### Which of the crystals that contain tantalum has the wanted formation energy

Below, 12 crystals that contain tantalum are examined one at a time until one has a formation energy within 0.080 eV/atom of -2.095 eV/atom. Each formation energy is calculated with PBE in VASP 6.6.1.

We already have the mean nearest-neighbour distance of every candidate from earlier calculations. These values are:

\begin{tabular}{lr}
\hline
candidate & mean nearest-neighbour distance (Å) \\
\hline
Hf2TaVC2 (Cm) & 2.1499 \\
YTaO4 (P2\_1/c) & 2.0268 \\
MgTa2Au (Pmmm) & 2.8097 \\
Ti2TaNbSi4 (Pmmm) & 2.5810 \\
HfTa2C3 (I4/mmm) & 2.2420 \\
TaWMo2Si8 (I-4m2) & 2.6363 \\
Ta3Cr3C4 (P3m1) & 2.0965 \\
TaPO4 (Cmcm) & 1.6396 \\
Sc2Ta2AlGa3Si4 (C2) & 2.6845 \\
Na2TaNbSe6 (R3) & 2.5326 \\
LuTa2BiSe8 (Cm) & 2.5614 \\
TiTa6SiC4 (P-6m2) & 2.3082 \\
\hline
\end{tabular}

Among crystals that contain tantalum, a larger mean nearest-neighbour distance has mostly gone with a higher formation energy in earlier results. We use this to pick the next candidate. The first candidate is Sc2Ta2AlGa3Si4, whose formation energy comes out at -0.268 eV/atom. The value is too high, which points to a smaller mean nearest-neighbour distance. The next choice, Ta3Cr3C4 at 2.0965 Å, yields -0.235 eV/atom. This did not go as the rule of thumb suggested: Ta3Cr3C4 is further from the target. The mean nearest-neighbour distance is only part of the picture, so we continue. Since the result exceeds the target, the next choice is TaPO4, whose mean nearest-neighbour distance of 1.6396 Å is smaller. It yields -2.129 eV/atom. The search therefore ends with this crystal.